In this example we ask which of 8 crystals that contain gallium has a band gap of 2.608 eV, within 0.100 eV. The band gap is calculated for one candidate at a time, using rSCAN in VASP. Before these calculations were made, the structures were relaxed with r2SCAN.

The table below gives the mean atomic mass of each candidate, which is known in advance.

| candidate | mean atomic mass (u) |
|---|---|
| Ga3AlAs4 (P3m1) | 67.0 |
| Mg2GaIn3O8 (R-3m) | 42.2 |
| Ga2In3As3P2 (R3m) | 77.1 |
| Al2GaBSb4 (Cm) | 77.7 |
| AlGaO3 (R3c) | 28.9 |
| AlGaIn2As2N2 (Pm) | 63.0 |
| GaIn4Sb4N (Cm) | 103.0 |
| GaIn3Sb3As (Amm2) | 106.8 |

Among crystals that contain gallium, a higher mean atomic mass has mostly gone together with a smaller band gap in earlier results. This helps us decide which candidate to try next.

1. For the first run we choose AlGaO3, and obtain 4.717 eV.
2. The result lies above the target. We therefore turn to AlGaIn2As2N2, which has a higher mean atomic mass of 63.0 u, and obtain 0.000 eV.
3. A linear estimate from the last two results suggests a mean atomic mass of roughly 44.1 u. Among those left, Mg2GaIn3O8 is the nearest, at 42.2 u. Its result is 2.629 eV.

This crystal meets the target within the tolerance, which concludes the search.